The search looks among 9 films with (110) faces for one with an ionisation energy of 5.979 eV ± 0.100 eV. Candidates are calculated one by one with HSE06@PBE in GPAW. The structures had been relaxed with PBE before these calculations.

Values of band gap from earlier calculations are available for all candidates and are shown in the following table.

| candidate | crystal structure | film | band gap (eV) |
|---|---|---|---|
| BaSrCl2F2(110) | Imma | 8.6 Å | 6.4 |
| LiZnN(110) | half-Heusler | 10.4 Å | 1.5 |
| SnPb2S3(110) | I4/mmm | 8.9 Å | 1.2 |
| Si(110) | diamond | 15.5 Å, H-capped | 1.5 |
| Ga2InP3(110) | Cmc2_1 | 11.7 Å | 2.2 |
| SiO2(110) | rutile | 15.0 Å | 5.8 |
| Hg3TeSe2(110) | – | 7 Å, Se at the surface | 1.0 |
| Li2Zn3InN3(110) | – | 10 Å, In at the surface | 1.7 |
| CsTlBrCl(110) | P4mm | 13.7 Å | 4.1 |

Among films with (110) faces, a larger band gap has mostly gone with a higher ionisation energy in earlier results, and the search uses this as a guide. First, Li2Zn3InN3(110) is calculated. Its ionisation energy is 4.938 eV. The result falls short of the target. Moving to a larger band gap, we take Ga2InP3(110) (2.2 eV), which gives 5.726 eV. Below target, so the search moves to SiO2(110), with a larger band gap (5.8 eV), and obtains 9.289 eV. Too high. Next is CsTlBrCl(110), whose band gap is smaller at 4.1 eV. Result: 5.769 eV. Based on the results so far and the search rule, the wanted crystal should have a band gap between 4.1 eV and 5.8 eV. None of the untried candidates lies in this range. The closest result was that of CsTlBrCl(110), at 5.769 eV.